This search runs through 11 crystals that contain nitrogen to find an electronic permittivity of 4.591, allowing 0.200. Calculations with PBEsol in VASP are done for one crystal at a time. For each candidate, the band gap is already available from previous calculations.

```
candidate          band gap (eV)
MgZrN2 (R-3m)               0.99
LiNO2 (Imm2)                2.00
SrC2S2N2 (C2/c)             3.69
AgCSN (R3m)                 2.15
ZrHfN2F2 (P-4m2)            3.39
Sc2AlInN4 (Cm)              1.25
ScAl2BN4 (P-42m)            2.20
Hf2SN2 (P6_3/mmc)           0.80
Y2C3N6 (C2/m)               2.36
LuScInN3 (Imm2)             1.04
KMgScN2 (P-4m2)             1.54
```

Previous results for crystals that contain nitrogen relate the two properties. Those with a larger band gap mostly have a lower electronic permittivity, and this directs the choice.

1. Starting with MgZrN2, the result is 8.819.
2. This is too high, so a crystal with a larger band gap is next: Y2C3N6, with 2.36 eV. It gives 4.658.

The search is complete. This crystal is the one that was looked for.